The aim is to determine the biaxial strain in the (100) plane at which the strain normal to the plane of TaNbSb2O10 (Pm) reaches 0.464 % to within 0.090 %. The question is addressed through calculations with PBEsol in VASP 6.6.1. Runs were possible at -1.5, -0.75, +0.75 and +1.5 % only, and the discussion below is confined to these settings.

The first calculation, at +0.75 %, gives -0.454 %.

At -0.75 %, the calculation gives 0.454 %. This setting was selected because the preceding value was too low and because a crystal that is stretched in a plane usually gets thinner across it.

As this value is within the tolerance of the target, the search is concluded, having required two runs in total.